The question here is at which biaxial strain in the (10-10) plane the volume per atom of CdS (wurtzite) reaches 25.03 Å³, within 0.03 Å³. We answer it with PBEsol calculations in VASP. The available settings for this search are -1, 0, +1 and +2 %, so the answer has to be taken from these alone.

We begin at 0 %, which yields 24.82 Å³. With the value too low, the choice of the next setting follows from the fact that stretching a crystal usually gives it more volume. Accordingly, +2 % is tried next, and it yields 25.24 Å³.

Based on a linear estimate through the last two runs, the target should lie at about +1.0 %. At +1 %, the nearest available setting, the result is 25.03 Å³. This is within the tolerance of the target, so the search ends here.